Using LDA in SIESTA, we searched for the biaxial strain in the (0001) plane at which the band gap of AlGaIn2P4 (R3m) equalled 0.89 eV within 0.01 eV. We took the crystal structures as previously relaxed with r2SCAN. Calculations were limited to the settings -1.6, -0.8, 0, +0.8 and +1.6 %.

We began at +1.6 % and obtained 0.68 eV. With the first run at the end of the available range and its result too low, every remaining candidate lay on one side. We took +0.8 % next and obtained 0.74 eV.

The result had moved towards the target without reaching it, so -0.8 % was tried next, with 0.84 eV as the result. From the last two runs, a linear estimate put the target at about -1.60 %. The nearest setting we could use was -1.6 %. It gave 0.89 eV. This was within the tolerance of the target, and the search ended after four runs.